This section searches 10 films with (10-10) faces for an electron affinity of 4.12 eV, within 0.08 eV. Each candidate is calculated in turn with PBEsol in VASP 6.6.1. Previous calculations provide the band gap of all candidates. The table below lists them.

| candidate | crystal structure | film | band gap (eV) |
|---|---|---|---|
| Al2InN3(10-10) | – | 8 Å, In at the surface | 0.528 |
| Li2ZrF6(10-10) | P-31m | 12.9 Å | 6.768 |
| GaP(10-10) | wurtzite | 13.3 Å | 1.241 |
| C(10-10) | P6_3/mmc | 10.8 Å, H-capped | 2.098 |
| MgTe(10-10) | wurtzite | 11.9 Å | 2.438 |
| Pb2SeS(10-10) | R-3m | 3.7 Å | 0.548 |
| SiGe2Sn(10-10) | P6_3mc | 3.6 Å, H-capped | 1.152 |
| InAs(10-10) | wurtzite | 7.4 Å | 0.807 |
| SnC(10-10) | wurtzite | 6.1 Å, H-capped | 2.288 |
| GeSn(10-10) | wurtzite | 11.2 Å, H-capped | 0.416 |

For films with (10-10) faces, earlier results link band gap and electron affinity. A higher value of one mostly comes with a lower value of the other. The choice of candidates follows this. MgTe(10-10) is calculated first. It gives 3.45 eV. Too low a value calls for a smaller band gap. The next candidate is GaP(10-10), at 1.241 eV. The result is 3.96 eV. By a straight line through the last two points, the target lies near a band gap of 0.865 eV. Of the candidates left, InAs(10-10) is closest, with 0.807 eV. It yields 4.11 eV. This is within the tolerance. This crystal is the one sought.